Calculations at the LDA level in CP2K were used to locate the biaxial strain in the (001) plane at which Al2CdTe4 (I-4) attains a density of 5.113 g/cm³, to within 0.010 g/cm³. Runs can be carried out only at -3, -1.5, 0, +1.5 and +3 %, with no intermediate settings.

We began at −3 %, which yields 5.335 g/cm³. So far the value is too high. It is known that stretching a crystal usually lowers its density, and the search therefore continues with 0 %, for which we obtain 5.183 g/cm³. The linear estimate based on the last two runs is about +1.4 %, and the closest setting that can be used, +1.5 %, gives 5.116 g/cm³. The result lies close enough to 5.113 g/cm³ to fall within the tolerance, and no further runs are needed.